Out of 8 crystals of three elements, which one has a band gap of 2.39 eV, within 0.20 eV? We calculate band gap one candidate at a time with PBE+U in VASP 6.6.1. The atomic positions and cells were relaxed with LDA first. What we do know up front is the mean atomic mass of every candidate:

| candidate | structure | mean atomic mass (u) |
|---|---|---|
| CeRu4P12 | Im-3 | 53.89 |
| EuRu4P12 | Im-3 | 54.58 |
| Li8SnO6 | P6_3cm | 18.01 |
| TiWO4 | Cmmm | 49.28 |
| NiPtF6 | R-3 | 45.97 |
| Li8TiO6 | P6_3cm | 13.29 |
| Li8SiO6 | P6_3cm | 11.97 |
| Li8GeO6 | P6_3cm | 14.94 |

Here's a helpful pattern: among crystals of three elements, the mean atomic mass and the band gap tend to move in opposite directions. A higher mean atomic mass mostly means a smaller band gap.

1. The first candidate is CeRu4P12, which gives 0.19 eV.
2. Since the result is below the target, we pick NiPtF6 with its lower mean atomic mass of 45.97 u. That gives 2.34 eV.

So the search stops here: this crystal is the one, found after two runs.